**Tuning the in-plane stress of SiC (wurtzite) by biaxial strain in the (0001) plane**

We want the biaxial strain in the (0001) plane at which SiC (wurtzite) has an in-plane stress of 6.0 GPa, with a tolerance of 0.6 GPa. Each run is an LDA calculation in ABINIT. For this question, the set of allowed settings is fixed: -1, -0.5, +0.5 and +1 %.

At -1 %, the first run gives -6.5 GPa.

The next run uses -0.5 % and gives -3.2 GPa. This choice follows from two facts: the value so far is too low, and more stretching needs more tensile stress.

A linear estimate from the last two runs puts the target near +0.89 %. We use the closest available setting, +1 %. It gives 6.0 GPa.

The result meets the target of 6.0 GPa within the tolerance. The search stops here.